This section finds the pressure at which AlGaAu2S4 (I-4) has a change in volume per atom of -3.63 %, within 0.20 %. The runs use PBE in VASP. The calculations cover only the settings 1.5, 3, 4.5 and 6 GPa.

A first run is made at 4.5 GPa. The result is -5.37 %. This lies below the target. To find the direction, a second run is made at 6 GPa. The result is -6.84 %. By a linear estimate from the last two runs, the target lies at about 2.7 GPa. The next run is at 3 GPa, the closest setting. It gives -3.76 %. With this, the target is reached. Three runs were needed in total.